### Finding the share of Sb replaced by P that gives Al2InBSb4 (Pmm2) a wanted lattice parameter b

The aim is to find the share of Sb replaced by P at which Al2InBSb4 (Pmm2) has a lattice parameter b of 8.398 Å, to within 0.050 Å. Runs are made with SevenNet-0 in SevenNet 0.13.0. The available settings are 0, 25, 50, 75 and 100 %. Runs at other values are not possible.

A first calculation at 50 % gives 8.304 Å. That is lower than wanted, but from one run the direction is unclear. A run at 100 % gives 7.685 Å. The direction was wrong, so we turn around and run at 25 %. The result is 8.537 Å. The search ends without a match. The target 8.398 Å lies between the results for 25 % and 50 %, which are neighbouring settings, but neither result is within the tolerance. The closer one is 50 %, with 8.304 Å. A straight line between the two results reaches the target at about 40 %.